### Search for the pressure at which CS2 (Cmce) reaches a set maximum zone-centre phonon frequency without LO shift

Using VASP with HSE06+D3, I determine at which pressure the maximum zone-centre phonon frequency without LO shift of CS2 (Cmce) is 1600 cm⁻¹, to within 1 cm⁻¹. I can run the calculations only at the following settings: 0, 1.5, 3 and 6 GPa.

I begin with a run at 6 GPa and obtain 1604 cm⁻¹. Because the starting setting was already at the edge of the range and its result was too high, the search can only move in one direction. I take 1.5 GPa and obtain 1596 cm⁻¹. A straight line through the last two runs reaches the target at about 3.8 GPa. The nearest available setting is 3 GPa, which gives 1600 cm⁻¹. That meets the target of 1600 cm⁻¹ within the tolerance, and the search ends after three runs.